# Screening crystals of space group Pmn2_1 that contain arsenic for a chosen value of minimum optical phonon frequency

The question is which of 10 crystals of space group Pmn2_1 that contain arsenic reaches a minimum optical phonon frequency of 124 cm⁻¹ within 2 cm⁻¹. Each candidate gets its own MACE-MPA-0 calculation in MACE 0.3.16. The mean nearest-neighbour distance of each candidate is known from earlier calculations:

```
candidate	mean nearest-neighbour distance (Å)
AlNi2As	2.3733
In2AsN	2.3130
FeCoAs2	2.3098
ScVAlAs	2.5505
Mn2AsP	2.3067
Cr2AsP	2.3687
ZrHfAs4	2.7274
VFeAs2	2.4080
VNiAs2	2.4141
GaNi2As	2.3863
```

In earlier results for crystals of space group Pmn2_1 that contain arsenic, the mean nearest-neighbour distance and the minimum optical phonon frequency mostly move in opposite directions, with a larger mean nearest-neighbour distance usually meaning a lower minimum optical phonon frequency. This guides my choice.

The first candidate is ZrHfAs4, and its minimum optical phonon frequency comes out as 75 cm⁻¹. Too low, so I move to a smaller mean nearest-neighbour distance and pick ScVAlAs (2.5505 Å). The result is 83 cm⁻¹. The value falls short, so the next candidate is Cr2AsP, with the smaller mean nearest-neighbour distance of 2.3687 Å. I get 124 cm⁻¹. This is the crystal I was looking for.